Finding the biaxial strain in the (0001) plane that gives MnFe2 (CdI2 type) a target density

The question addressed here is what biaxial strain in the (0001) plane gives MnFe2 (CdI2 type) a density of 7.916 g/cm³, to within 0.020 g/cm³. Each step is a calculation with MEAM, carried out in LAMMPS 22 Jul 2025. The available settings are limited to -1.5, -0.75, 0, +0.75 and +1.5 %.

Starting at +1.5 %, the value obtained is 7.571 g/cm³. It is known that stretching a crystal usually lowers its density. As the value at this point was too low, +0.75 % was chosen next and returned 7.656 g/cm³. Drawing a straight line through the last two results puts the target near −1.54 %. At −1.5 %, the nearest setting available, the value is 7.913 g/cm³. The value is accepted, being within the tolerance, and the search ends.